Which of these 10 antimony-doped crystals comes to a change in volume per atom of 1.843 %, within 0.070 %? Each is calculated in turn with SevenNet-0 using SevenNet 0.13.0.

The table lists the distance to the site's neighbours of every candidate, taken from earlier calculations.

| candidate | crystal structure | defect | mean distance to neighbours (Å) |
|---|---|---|---|
| Si5GeN8 | R-3m | Sb-doped, cell of 28 atoms | 2.089 |
| Na3PSe4 | P-42_1c | Sb-doped, cell of 32 atoms | 2.535 |
| In4AsP3 | R3m | Sb-doped, cell of 32 atoms | 2.789 |
| Al2Se3 | R3 | Sb-doped, cell of 40 atoms | 2.722 |
| Co2NiSi6 | P-3m1 | Sb-doped, cell of 36 atoms | 2.447 |
| Si2GeN4 | P2_1/m | Sb-doped, cell of 28 atoms | 1.995 |
| Al4GaInAs6 | C222 | Sb-doped, cell of 24 atoms | 2.649 |
| Si7C | R3 | Sb-doped, cell of 32 atoms | 2.205 |
| SiO2 | I-42d | Sb-doped, cell of 48 atoms | 1.972 |
| Hf3Si2 | P4/mbm | Sb-doped, cell of 30 atoms | 2.864 |

Within antimony-doped crystals, earlier results link a larger distance to the site's neighbours to a smaller change in volume per atom in most cases. This points the search to the next candidate. We begin with Sb-doped Si5GeN8. Its change in volume per atom comes out as 4.811 %. This is too high, so a crystal with a larger distance to the site's neighbours is next: Sb-doped In4AsP3, with 2.789 Å. It gives 1.469 %. The last two results, joined by a straight line, reach the target at a distance to the site's neighbours of about 2.711 Å. Next comes Sb-doped Al2Se3, the closest left at 2.722 Å, which gives 1.912 %. Its value matches the target of 1.843 % within the tolerance, so this is the crystal the search looked for.